The aim is to establish the biaxial strain in the (0001) plane for which the density of Nb3Al2Mo3 (R32) lies within 0.020 g/cm³ of 7.991 g/cm³. To this end, runs at several settings were made with PBEsol in Quantum ESPRESSO 7.5. Calculations can be performed only at the following settings: -2, -1, 0, +1 and +2 %.

A first calculation at 0 % yields 8.117 g/cm³. The next run uses +2 % and gives 7.951 g/cm³. This setting was chosen because the value so far was too high, and stretching a crystal usually lowers its density. With the target between the values found at 0 % and +2 %, the search continues at +1 %, which gives 8.033 g/cm³. For the neighbouring settings +1 % and +2 %, the results lie on either side of the target of 7.991 g/cm³. Neither is close enough to it. A linear estimate puts the target at about +1.5 %, and the closest of the available settings is +2 %, which gives 7.951 g/cm³.